Using PET-OMat-S in UPET 0.3.1, we calculate the in-plane stress of WMoN2 (P-3m1) at several settings of the biaxial strain in the (0001) plane, looking for the one that gives 11.6 GPa within 1.0 GPa. Runs are available at -2, -1, +1 and +2 % and at no other settings.

The first run, at −1 %, gives −7.1 GPa. It helps to recall that more stretching needs more tensile stress. With the value too low, this points us toward +2 %, which gives 12.0 GPa. That result is close enough to 11.6 GPa, and we can stop.